We seek, among 13 crystals of space group Pmm2, a crystal with an effective electron mass of 0.920 mₑ to within 0.020 mₑ. Each candidate is calculated in turn with PBEsol, using Quantum ESPRESSO.

Earlier calculations provide the minimum direct gap for every candidate, as collected below.

```
candidate   minimum direct gap (eV)
KLiTa2O6                      2.290
B3AsP2                        1.152
KLaTi2O6                      2.083
Ba3ZrTi2O9                    2.514
BaHf2PbO6                     3.700
Ti2AlAuO6                     1.385
LaNbPb2O6                     2.001
ZrTiGe2O6                     2.049
CaHgAsI                       1.522
MgZnPI                        1.976
SrMgHfPbO6                    1.915
RbLiTa2O6                     2.288
NaLiTa2O6                     2.319
```

In earlier results for crystals of space group Pmm2, the minimum direct gap and the effective electron mass have mostly risen together, so that a larger minimum direct gap points to a larger effective electron mass. This serves as a guide for the search. The search starts with Ba3ZrTi2O9, and the result is 0.706 mₑ. The value is below the target, and the next candidate is therefore BaHf2PbO6, whose minimum direct gap of 3.700 eV is larger. Its result is 0.917 mₑ. This meets the target 0.920 mₑ within the tolerance, and the search among the crystals concludes after two runs.